**Determination of the pressure yielding a specified volume per atom for BN (P-6m2)**

For BN (P-6m2), the pressure that brings the volume per atom to 8.514 Å³ within 0.040 Å³ was sought through calculations with rev-vdW-DF2 in VASP 6.6.1. Only the values 0, 1.5, 3 and 6 GPa can be sampled in the calculations.

Initially, a value of 8.838 Å³ was obtained at 0 GPa. Because pressure lowers the volume per atom, a value that is too high indicates on which side the next setting should lie. Accordingly, 1.5 GPa was tried, with a result of 8.522 Å³. With this, the target was reached to within the tolerance after two runs in total.